Aim of this experiment: find the share of Al replaced by Zn that brings the maximum gap near the Fermi level of Al5Sb2P3 (I-4m2) to 0.88 eV (tolerance 0.02 eV). Method: PBE+D3, as implemented in CP2K. We took the crystal structures from an earlier relaxation with PBEsol. No settings other than 0, 4, 10 and 20 % can be used for a run.

The starting point is 4 %, with a result of 0.84 eV. That is too low. With one run we cannot tell which way to go, so a second run is made at 0 %. It gives 0.89 eV. The result is within the tolerance, which completes the search. In total we made two runs.